The task is to find, among 8 crystals of space group P6_3/mmc, a crystal whose minimum direct gap is 2.622 eV to within 0.100 eV. I run revPBE+D3(BJ) calculations in CP2K for one candidate after another. The mean atomic mass of each candidate is already known and is listed below.

| candidate | mean atomic mass (u) |
|---|---|
| InTe | 121 |
| InSe | 97 |
| GaSe | 74 |
| AlN | 20 |
| GaS | 51 |
| C | 12 |
| AlInO3 | 38 |
| AlInS3 | 48 |

Within crystals of space group P6_3/mmc, the earlier data show that a higher mean atomic mass usually means a smaller minimum direct gap. This guides which crystal I look at next.

1. For InTe, the first crystal I calculate, the result is 0.431 eV.
2. The value falls short of the target, so I move to GaSe, whose mean atomic mass of 74 u is lower. The calculation gives 0.883 eV.
3. To bring the value up, I go to a crystal with a lower mean atomic mass: AlInO3 (38 u). It gives 2.659 eV.

This crystal meets the requirement, so no further candidates need to be checked.